Calculations at the PBE level with GPAW 26.7.0 were used to find the strain along [100] under uniaxial stress for which the Fermi velocity of FeSi2 (P4/mmm) equals 2.240 ×10⁵ m/s to within 0.007 ×10⁵ m/s. Runs can be performed only at the settings -1.5, -0.75, 0, +0.75 and +1.5 %, and no intermediate values are accessible.

At 0 %, a value of 2.318 ×10⁵ m/s was obtained. The value was too high. To establish the direction of the change, a further run was carried out at +1.5 %, which gave 2.243 ×10⁵ m/s. The target of 2.240 ×10⁵ m/s is thus met within the tolerance, and the search was concluded after two runs.